Matching a target density in CrMoC2 (P6_3/mmc) through the biaxial strain in the (0001) plane

At what biaxial strain in the (0001) plane does CrMoC2 (P6_3/mmc) get a density of 7.759 g/cm³, within 0.009 g/cm³? Calculations with PBEsol in VASP answer that. Settings other than -0.5, 0, +0.5 and +1 % could not be run, so only those values are covered.

Starting at +1 %, the result is 7.645 g/cm³.

Given that stretching a crystal usually lowers its density and that the result is too low, +0.5 % is next. That run returned 7.703 g/cm³.

Drawing a straight line through the last two points puts the target near +0.02 %. At 0 %, the closest setting available, the result is 7.761 g/cm³.

With that, the target is met within tolerance and no further runs are needed.